Locating a target minimum direct gap within crystals that contain nitrogen

Among 12 crystals that contain nitrogen, a crystal with a minimum direct gap of 2.513 eV (tolerance 0.200 eV) is sought. Each candidate is calculated separately with PBE+D3(BJ) in Quantum ESPRESSO 7.5. The crystal structures were relaxed beforehand with PBEsol. Known values of mean atomic mass for all candidates:

| candidate | mean atomic mass (u) |
|---|---|
| B4PN3 (Pmm2) | 14.53 |
| AlGa2N3 (P6_3mc) | 34.74 |
| Al2GaP2N (Imm2) | 33.27 |
| AlN (P6_3/mmc) | 20.49 |
| GaAlN2 (R3m) | 31.18 |
| Si3N4 (Fd-3m) | 20.04 |
| AlN (zinc blende) | 20.49 |
| Ge2SiN4 (I-42d) | 32.77 |
| Ca6SbPN2 (P4/mmm) | 42.12 |
| BN (wurtzite) | 12.41 |
| MgSiN2 (Pna2_1) | 20.10 |
| AlN (NiAs type) | 20.49 |

For crystals that contain nitrogen, earlier results indicate that mean atomic mass and minimum direct gap mostly move in opposite directions: a higher mean atomic mass goes with a smaller minimum direct gap. This relation is used to select candidates.

Run 1, Si3N4: 3.444 eV.

The value is too high. AlN (P6_3/mmc), with its higher mean atomic mass of 20.49 u, is calculated next and yields 3.434 eV.

Above target. Selecting a higher mean atomic mass: GaAlN2, mean atomic mass 31.18 u, result 2.728 eV.

The two most recent results, on a straight line, reach the target at a mean atomic mass of approximately 34.44 u. Calculated next: AlGa2N3 (34.74 u), with 2.541 eV.

The result agrees with the target of 2.513 eV within the tolerance. This crystal is therefore the one sought, found after four runs.